Picking one of the crystals of two elements by its density

Take 12 crystals of two elements. We look for a density of 2.66 g/cm³, with a tolerance of 0.30 g/cm³. We calculate one crystal after another with PBEsol+D3(BJ) in VASP.

One thing is known in advance: the mean atomic mass. This table gives it for each candidate.

\begin{tabular}{lrr}
\hline
candidate & structure & mean atomic mass (u) \\
\hline
SrCl2 & fluorite & 53 \\
TiO & NiAs type & 32 \\
SiC & wurtzite & 20 \\
HfO2 & fluorite & 70 \\
HfRu3 & Cu3Au type & 120 \\
CuI & Cmcm & 95 \\
La2O3 & P-3m1 & 65 \\
TiCo & CsCl type & 53 \\
MoSi2 & I4/mmm & 51 \\
Si3N4 & P-43m & 20 \\
MgB2 & P6/mmm & 15 \\
BiTe & rock salt & 168 \\
\hline
\end{tabular}

Earlier results give us a hint for crystals of two elements. Those with a higher mean atomic mass mostly have a higher density as well. We let this guide the choice.

Take MoSi2 first. It gives 6.53 g/cm³. That is too high. So we want a crystal whose mean atomic mass is lower. We take MgB2, with a mean atomic mass of 15 u. It gives 2.76 g/cm³. The target of 2.66 g/cm³ is met by MgB2, with 2.76 g/cm³.